Looking for a mean nearest-neighbour distance of 2.62 Å within 0.02 Å among 13 crystals of space group P3m1, calculating one candidate at a time with SCAN in VASP.

Known mean atomic mass values for the candidates:

| candidate | mean atomic mass (u) |
|---|---|
| ScGaSb2 | 90 |
| MgPbAs2 | 95 |
| Si5C | 25 |
| Ge5PbC2 | 74 |
| Ag2PbAsI | 125 |
| Al3As2N | 41 |
| Ge5C | 63 |
| TaNbC | 95 |
| AlInSbAs | 85 |
| GeSn | 96 |
| NiCuIr | 105 |
| Sn5C | 101 |
| GaInBi2 | 151 |

Among crystals of space group P3m1, a higher mean atomic mass mostly goes with a larger mean nearest-neighbour distance in earlier results. We use that to guide the choice.

1. The first run is AlInSbAs, giving 2.56 Å.
2. Too low, so we chose MgPbAs2, with a higher mean atomic mass of 95 u. It gives 2.62 Å.

That matches 2.62 Å within the tolerance, so this is our crystal.